Our question is at what strain along [001] under uniaxial stress the effective hole mass of W3MoSe8 (Imm2) reaches 0.96 mₑ, allowing a tolerance of 0.01 mₑ. To answer it, we run calculations with rVV10 in the unnamed plane-wave code. Only -3, -1.5, 0, +1.5 and +3 % are available as settings for the runs, and any answer must be chosen from among them.

A first run at 0 % gives us 0.93 mₑ. So far the result is too low. With only one point we do not know which way the setting should move, so a second run at −1.5 % follows, giving 0.96 mₑ. That result is close enough to the target, 0.96 mₑ, and the search ends after two runs.